For Al6CuIr (P-6m2), the pressure is sought at which the lattice parameter c equals 7.4798 Å within 0.0200 Å. All runs use PET-MAD-S 1.6 in UPET. Runs exist for 0, 2.5, 5 and 10 GPa only.

Starting at 0 GPa yields 7.6377 Å.

At this point the value is too high. From physics, pressure usually shortens the lattice parameters, so 2.5 GPa comes next, with a result of 7.5835 Å.

A straight line through the last two runs reaches the target at about 7.3 GPa. The nearest available setting is 5 GPa, which gives 7.5340 Å.

Drawing a straight line through the two latest results puts the target near 7.7 GPa. At 10 GPa, the nearest setting, the result is 7.4469 Å.

The search ends without a match. The target of 7.4798 Å falls between the results for 5 GPa and 10 GPa, two neighbouring settings, and neither is within the tolerance. 10 GPa is closer, with 7.4469 Å, and a straight line between the results meets the target at about 8.1 GPa.